Search over biaxial strain in the (0001) plane for a target mean nearest-neighbour distance of Cs2ZnSeSO6 (R-3m)

At which biaxial strain in the (0001) plane does the mean nearest-neighbour distance of Cs2ZnSeSO6 (R-3m) reach 1.9507 Å, within 0.0008 Å? Calculations with PBEsol in VASP 6.6.1 are used to find it. The available settings are -0.5, 0, +0.5 and +1 %, and runs at any other setting are not possible.

Starting at +0.5 % gives 1.9533 Å. The current value is too high. Since stretching a crystal usually moves its atoms apart, the next run uses -0.5 %, which gives 1.9453 Å. From the last two runs, a linear estimate gives roughly +0.18 %. The closest setting that can be used is 0 %. It yields 1.9493 Å. Result: no setting within tolerance. Best available is 0 % at 1.9493 Å. The target of 1.9507 Å falls between 0 % and +0.5 %, and a linear fit between them gives about +0.18 %.